## Screening of crystals that contain hafnium for a specified density

Among 8 crystals that contain hafnium, the crystal with a density of 9.567 g/cm³, within 0.100 g/cm³, was searched for by calculating candidates individually with PBE in Quantum ESPRESSO.

Below, the candidates are listed together with their previously known mean atomic mass.

| candidate | mean atomic mass (u) |
|---|---|
| Hf2SN2 (P-3m1) | 83.4 |
| MgHf2O5 (Cmcm) | 57.7 |
| HfGeO4 (P-42_1m) | 52.5 |
| HfNb2MoN4 (Cm) | 64.5 |
| Sr2ZrHfO6 (P4/mbm) | 54.1 |
| SrHfN2 (R-3m) | 73.5 |
| HfSiGeSnO8 (P2) | 43.8 |
| HfTiGe2O8 (I-4m2) | 41.6 |

In previous work on crystals that contain hafnium, crystals with a higher mean atomic mass were found for the most part to have a higher density. This observation informed the order in which candidates were examined.

The first candidate, MgHf2O5, gave a density of 7.047 g/cm³. With the result below the target, the search moved to Hf2SN2, whose mean atomic mass is higher at 83.4 u, and obtained 9.557 g/cm³. The calculation for Hf2SN2 gave 9.557 g/cm³, which satisfies the target of 9.567 g/cm³. In total, two runs were required.